Finding the right strain along [001] under uniaxial stress for the minimum optical phonon frequency of GeO2 (rutile)

In this part we want to find the strain along [001] under uniaxial stress at which the minimum optical phonon frequency of GeO2 (rutile) reaches 218.1 cm⁻¹, within 0.8 cm⁻¹. To answer this we ran calculations with rigid-ion Morse in LAMMPS. Only the settings -3.6, -2.4, -1.2 and 0 % were possible for the runs.

The run at −2.4 % comes out at 230.4 cm⁻¹. Since this is too high and we do not yet know which way the value changes, we also ran −1.2 %, which gives 224.8 cm⁻¹. Following a straight line through the two latest points, the target should be at roughly +0.2 %. At 0 %, the closest setting available, we get 217.8 cm⁻¹. This meets the target of 218.1 cm⁻¹ within the tolerance, which ends the search.

The table below lists all the runs described above, in the order in which they were made.

\begin{tabular}{lr}
\hline
strain (\%) & min. optical phonon at Γ (cm⁻¹) \\
\hline
-2.4 & 230.4 \\
-1.2 & 224.8 \\
0 & 217.8 \\
\hline
\end{tabular}